AlGa2P2N (Imm2): search over pressure for a target minimum direct gap

Goal: a minimum direct gap of 0.81 eV (within 0.01 eV) for AlGa2P2N (Imm2), to be reached by adjusting the pressure. All runs used r2SCAN+rVV10 in VASP 6.6.1. Geometry: relaxed with PBE prior to the calculations recorded here. Runs were possible only at 0, 5, 10 and 20 GPa.

First run at 0 GPa: 0.67 eV. The result of the first run, made at an end of the range of settings, was too low. That left only the settings on one side. 10 GPa was tried next and gave 0.81 eV. The result lay within the tolerance, so the search stopped there.